Among 12 crystals of space group Amm2, a crystal with a Debye temperature of 209.63 K ± 10.00 K is sought. Candidates are calculated one after another using UPET at the PET-OMat-S level.

The table below lists the volume per atom of the candidates, as determined in earlier calculations.

```
candidate     volume per atom (Å³)
CuAg3Au2Sn2                 18.740
ThLa2Cd3Ir3                 23.239
Ni3Ru7                      12.978
Pd2Pt4Ge3                   15.805
Al3NiCuRu                   12.944
TiNbAl3PtRu4                14.567
Ga3InSbAs3                  26.945
Al3NiCuRh                   12.969
Ba2AlSb                     38.199
Hf3NbO8                     11.154
Co5IrWMo                    12.144
NbWMoC3                     10.886
```

The choice of candidates is guided by earlier results for crystals of space group Amm2, in which a larger volume per atom mostly goes with a lower Debye temperature. The search begins with Hf3NbO8, giving 392.55 K. Since the value was above the target, CuAg3Au2Sn2 was tried next, with a larger volume per atom of 18.740 Å³. The result was 127.66 K. Joining the last two results by a straight line, the target corresponds to a volume per atom of approximately 16.393 Å³. The calculation for Pd2Pt4Ge3, the nearest remaining candidate at 15.805 Å³, gave 204.40 K. With this result inside the tolerance, the search among the crystals was concluded after three runs.